## Adjusting strain along [001] under uniaxial stress to set the density of SrSi6N8 (Imm2)

For SrSi6N8 (Imm2), the strain along [001] under uniaxial stress giving a density of 3.39 g/cm³, within 0.01 g/cm³, was sought. The runs used PET-OMat-S in UPET 0.3.1. Runs were available for -4.5, -3, -1.5 and 0 %, and only for these.

The first run, at −1.5 %, gave 3.43 g/cm³.

The value so far was too high. Because stretching a crystal usually lowers its density, the next run used 0 %, which gave 3.39 g/cm³.

With this the target of 3.39 g/cm³ was met within the tolerance, and the search stopped.